**Target minimum direct gap for AlAs (zinc blende): search over thickness of a film with (110) faces**

At which thickness of a film with (110) faces does the minimum direct gap of AlAs (zinc blende) reach 1.44 eV, within 0.05 eV? We answer this with PBEsol calculations in the unnamed plane-wave code. We can run the calculation at 6, 10, 14.1 and 18.1 Å, but not at any other setting.

The search begins at 10 Å, which gives 1.23 eV. Too low, but a single run does not tell us the direction. At 18.1 Å the result is 1.45 eV. With this, the target is met and the search is complete.